Among 8 iodine-doped crystals that contain sulfur, we looked for a crystal with a substitution energy of 1.00 eV, within 0.05 eV. Each candidate was calculated separately with PBE+D3(BJ) in VASP. The table below gives the distance to the site's neighbours for each candidate, taken from calculations made earlier.

| candidate | crystal structure | defect | mean distance to neighbours (Å) |
|---|---|---|---|
| ZrHf3Se3S5 | Pm | I-doped, cell of 24 atoms | 2.930 |
| PtSeS | P3m1 | I-doped, cell of 27 atoms | 2.691 |
| Sn2TeS3 | P3m1 | I-doped, cell of 24 atoms | 3.119 |
| Sb2S3 | R-3m | I-doped, cell of 35 atoms | 3.137 |
| TaS2 | R-3m | I-doped, cell of 24 atoms | 2.858 |
| PtSnS4 | P-3m1 | I-doped, cell of 24 atoms | 2.722 |
| GeSeS | P3m1 | I-doped, cell of 27 atoms | 2.910 |
| W3MoSe5S3 | P3m1 | I-doped, cell of 36 atoms | 2.795 |

Previous results for iodine-doped crystals that contain sulfur pointed to a lower substitution energy in those with a larger distance to the site's neighbours, and this served as the guide for the search.

The calculation for the first candidate, I-doped Sb2S3, gave 0.38 eV. That was too low, so a crystal with a smaller distance to the site's neighbours came next: I-doped ZrHf3Se3S5, whose distance to the site's neighbours was 2.930 Å. It gave 0.71 eV. From the last two results, a linear estimate pointed to a distance to the site's neighbours of about 2.748 Å. Among the remaining candidates, I-doped PtSnS4 was closest, with 2.722 Å, and its result was 0.91 eV. Because the last result was too low, I-doped PtSeS, with a smaller distance to the site's neighbours of 2.691 Å, was calculated next and gave 1.00 eV. This was the crystal in question, found after four runs.